For TiSi2C3 (I-4m2), we look for the biaxial strain in the (001) plane that gives a volume per atom of 11.34 Å³ (within 0.01 Å³). Calculations with PET-OMAD-S in UPET 0.3.1 will tell us. The available settings are -1, -0.5, 0, +0.5 and +1 %. No values in between can be computed here.

First try: 0 %. This gives 11.22 Å³.

We are too low at the moment. Recall that stretching a crystal usually gives it more volume. This points us to +0.5 %, which gives 11.28 Å³.

A linear estimate from the last two runs puts the target near +1.00 %. We take the closest setting we have, +1 %. The result is 11.34 Å³.

This is within the tolerance, and the search ends. In total we made three runs.